### Finding the strain along [100] under uniaxial stress that gives H5C9SClO (P-1) a chosen transverse strain

The goal here is to find the strain along [100] under uniaxial stress at which H5C9SClO (P-1) has a transverse strain of 0.4 %, within 0.1 %. We answer this with rVV10, using the unnamed code. Keep in mind that the settings are fixed in advance. Only -1.5, -0.75, +0.75 and +1.5 % can be used.

We start at +0.75 %. This gives -0.2 %.

To correct a value that is too low, we use the fact that a crystal that is stretched in one direction usually shrinks across it. This leads to -0.75 %, and the run gives 0.2 %.

A linear estimate from the last two runs puts the target near -1.50 %. The nearest setting we can use is -1.5 %. It gives 0.5 %.

Since this is close enough to 0.4 %, the search is complete.